**KMgSb (P4/nmm): setting the volume per atom by adjusting the share of Sb replaced by P**

To find the share of Sb replaced by P at which KMgSb (P4/nmm) has a volume per atom of 28.099 Å³ (within 0.300 Å³), I did a series of PBEsol runs with VASP. The set-up only allows runs at 0, 25, 50, 75 and 100 %, so I can't check any intermediate values.

I started at 25 %, which gave 29.783 Å³. Too high, then, though from one point there's no telling which way to go. I therefore did a second run at 0 %, which came out at 31.302 Å³. Fitting a straight line to the last two runs points to about 53 %. The run at 50 %, as close to that as the settings allow, gave 28.226 Å³. That falls within the tolerance, so no further runs were needed.